Screening of crystals that contain lithium for a chosen density

Target: a density of 2.68 g/cm³, within 0.20 g/cm³. Candidates: 14 crystals that contain lithium. Each is calculated in turn with MACE-MPA-0 in MACE.

The following table gives each candidate with its mean atomic mass, known beforehand.

```
candidate    structure  mean atomic mass (u)
LiLaIn6         P4/mmm                   104
LiCuIr2O6           R3                    55
Li4In2CoAu         R3m                    64
LiInTeSe    I2_12_12_1                    82
LiScO2        P6_3/mmc                    21
Cs2LiGaI6       P4/mmm                   110
Li4AlGa3O8       P-3m1                    24
LiOsO3            R-3c                    49
LiSbO2            R-3m                    40
LiGdSe2           R-3m                    81
Li8CoO6         P6_3cm                    14
NaLi2Bi3S6        C2/m                    71
LiCu            P4/mmm                    35
NaLi2H3          P-3m1                     7
```

Guide for the search: earlier results for crystals that contain lithium. In these, the density is mostly higher where the mean atomic mass is higher. The search starts with Li8CoO6. The calculated density is 2.41 g/cm³. The last result is too low. A crystal with a higher mean atomic mass is next. This is LiScO2, with a mean atomic mass of 21 u. It gives 2.72 g/cm³. This crystal is the one sought. The search ends after two runs.